**Selecting one of the crystals of four elements by its effective electron mass**

Which of 12 crystals of four elements has an effective electron mass of 0.53 mₑ, within 0.02 mₑ? The effective electron mass is calculated for one candidate at a time with PBEsol in the unnamed code. The following values of band gap come from earlier calculations on the candidates.

```json
[
  {"candidate": "Al4SbAs2P", "structure": "P3m1", "band gap (eV)": 0.49},
  {"candidate": "MgZn4Se4S", "structure": "R3m", "band gap (eV)": 1.37},
  {"candidate": "ZrGe2SnO8", "structure": "P-1", "band gap (eV)": 2.58},
  {"candidate": "Sr2Ca2Sb2O", "structure": "Imm2", "band gap (eV)": 0.78},
  {"candidate": "Al2GaAg3O6", "structure": "C2/m", "band gap (eV)": 1.26},
  {"candidate": "MnCdC2O6", "structure": "R-3", "band gap (eV)": 1.75},
  {"candidate": "Mg4Zn2Te3S3", "structure": "Cm", "band gap (eV)": 1.09},
  {"candidate": "LaAl2AsO6", "structure": "R32", "band gap (eV)": 1.11},
  {"candidate": "Th4SeS3O4", "structure": "I4mm", "band gap (eV)": 0.82},
  {"candidate": "TaZnCdN3", "structure": "C2/m", "band gap (eV)": 1.12},
  {"candidate": "NaZr2BiO6", "structure": "R3", "band gap (eV)": 3.20},
  {"candidate": "La2SiGeO7", "structure": "Cm", "band gap (eV)": 4.27}
]
```

Earlier results for crystals of four elements show that those with a larger band gap mostly have a larger effective electron mass. This guides the choice of the next candidate.

The calculation for Mg4Zn2Te3S3, the first candidate, gives 0.21 mₑ. Too low, so ZrGe2SnO8 is tried next, with a larger band gap of 2.58 eV. Its result is 0.31 mₑ. Since the value is too low, the search turns to a larger band gap, choosing La2SiGeO7 (4.27 eV). It gives 0.53 mₑ. Since the value is within the tolerance, this crystal is the answer, and no further crystals need to be checked.